Tuning the band gap of Mg2ZnO3 (P-6m2) by varying the biaxial strain in the (0001) plane

The task is to find the biaxial strain in the (0001) plane at which Mg2ZnO3 (P-6m2) has a band gap of 1.827 eV, within 0.007 eV. For this, calculations are made with PBE in VASP 6.6.1. It should be kept in mind that runs are possible at -1, -0.5, 0, +0.5 and +1 % and at no other settings.

The first run is made at +0.5 %, and a value of 1.805 eV is obtained. The result is too low, but with only one run it is not known which way the setting should be changed. A second run is therefore made at 0 %, and 1.841 eV is obtained. The search ends here without success. Between 0 % and +0.5 % there is no further setting, and the target of 1.827 eV is passed somewhere between their results, yet both lie outside the tolerance. 0 % gives the nearest value, 1.841 eV. Interpolating linearly, about +0.19 % would be needed.